The band gap of crystals that contain lead: a search for a target value

There are 9 crystals that contain lead to choose from. The aim is a band gap of 0.56 eV, within 0.10 eV. Candidates are calculated one after the other with SCAN in VASP. The geometries were not relaxed with the same method. They had been relaxed with PBEsol in advance.

The mean atomic mass requires no new calculation. The table shows it for every candidate.

```
candidate,structure,mean atomic mass (u)
CaSn2PbO6,Pmm2,58.1
CdPb2Se2S,Immm,119.5
CaZr2PbO6,Pmm2,52.6
SrHf2PbO6,I-42m,74.8
BaSrPb2O6,Imm2,73.5
PbZrO3,I4/m,69.3
Cd3Pt3Pb2,Pmm2,167.1
ScNbPb2O6,Fm-3m,64.8
SnPbTe2,P4/mmm,145.3
```

The choice is guided by a trend. For crystals that contain lead, those with a higher mean atomic mass mostly show a smaller band gap.

The search starts with PbZrO3, which gives 2.56 eV. The value is too high. A higher mean atomic mass is called for, so CdPb2Se2S comes next (119.5 u). The result is 0.56 eV. With this result the target is met. The search ends here.